Aim: to find the biaxial strain in the (110) plane at which the volume per atom of Au2Pb (cubic Laves) reaches 21.72 Å³, within 0.04 Å³. Method: WC calculations in GPAW. No setting other than 0, +1.2, +2.4 and +3.6 % can be used in the runs.

First setting: +3.6 %. Result: 22.00 Å³. The current result is too high. It is known that stretching a crystal usually gives it more volume, so the search moves to +2.4 %, where the value is 21.72 Å³. This is within the tolerance, and the search ends.